Here it is shown how one of 9 crystals that contain oxygen can be found with a Young's modulus within 7 GPa of 153 GPa. Each calculation is made with PBEsol in VASP and covers a single candidate. Before the search is started, the known values of formation energy for the candidates are listed, taken from earlier calculations.

```
candidate   structure  formation energy (eV/atom)
RbLiO          P4/nmm                       -1.43
HfSiSn2O8        Cmm2                       -2.42
Ba2CaWO6        Fm-3m                       -2.89
BaSiO3           Amm2                       -2.78
MgGeO3             Cm                       -2.05
NaCu3O2          R-3m                       -0.64
Sc2AlAg3O6       C2/m                       -2.23
ScAlBi2O6         R-3                       -2.32
Mg2Pt3O8         R-3m                       -1.29
```

From earlier results it is known that, for crystals that contain oxygen, the Young's modulus is mostly lower when the formation energy is higher. This rule, which is limited to crystals that contain oxygen, is followed here.

First, Mg2Pt3O8 is calculated, and a value of 117 GPa is found. The result lies below the target. For this reason MgGeO3 is taken next, as its formation energy is lower (-2.05 eV/atom). A value of 149 GPa is obtained. With this crystal the target is reached, so no further candidates need to be calculated.